Tuning the band gap of LaY3O6 (R3) by biaxial strain in the (0001) plane

This search aimed to find the biaxial strain in the (0001) plane that brings the band gap of LaY3O6 (R3) to 4.376 eV, within 0.010 eV. All runs used vdW-DF-cx in SIESTA 5.4.2. The crystal structures had been relaxed with PBEsol before these calculations. Calculations could be set up at -1.5, -1, -0.5 and 0 % and at no other settings.

The first run, at 0 %, gave 4.254 eV.

After the first run at the end of the range gave too low a value, the only settings left were on one side of it. We ran -1 % next. The result was 4.353 eV.

The step had been in the right direction but too small. A run further on, at -1.5 %, gave 4.401 eV.

No setting met the target. -1.5 % and -1 % are neighbours among the available settings and their results bracket 4.376 eV, but neither was within the tolerance. The closest was -1 %, with 4.353 eV. A straight line between the two results reaches the target at about -1.24 %.